Finding a wanted electron affinity among sheets that contain tin

Aim: among 11 sheets that contain tin, find one with an electron affinity of 5.24 eV, within 0.03 eV. Candidates are calculated one by one with r2SCAN in VASP. The structures were relaxed beforehand with PBE+D3(BJ), a different method.

The band gap of every candidate is known from earlier calculations and listed below.

| candidate | form | band gap (eV) |
|---|---|---|
| Hf2TiSnS8 | single layer | 0.95 |
| SnO | single layer | 3.38 |
| SnSe2 | 4 layers | 0.85 |
| ZrSnSe3S | single layer | 1.07 |
| TiSn2S6 | 2 layers | 0.82 |
| ZrSnS4 | single layer | 0.58 |
| HfSn2S6 | 2 layers | 1.28 |
| GeSnS4 | single layer | 1.25 |
| GeSn2Se6 | 2 layers | 0.61 |
| TiSn2Se6 | single layer | 0.00 |
| SnS2 | parallel, S over S | 1.80 |

For sheets that contain tin, earlier results suggest that the electron affinity is mostly smaller where the band gap is larger, so the choice follows the band gap. First candidate: TiSn2Se6, with an electron affinity of 5.78 eV. The result is too high. Next comes ZrSnS4, whose band gap is larger (0.58 eV). It gives 6.28 eV. The result for ZrSnS4 moved away from the target, against the rule of thumb, so band gap is not all that counts. The search goes on. To come down, the next choice is HfSn2S6, whose band gap of 1.28 eV is larger. It gives 5.62 eV. Linear estimate: a band gap of about 1.68 eV. Nearest remaining candidate SnS2 (1.80 eV), result 5.25 eV. With this result the search has found its crystal, after four runs.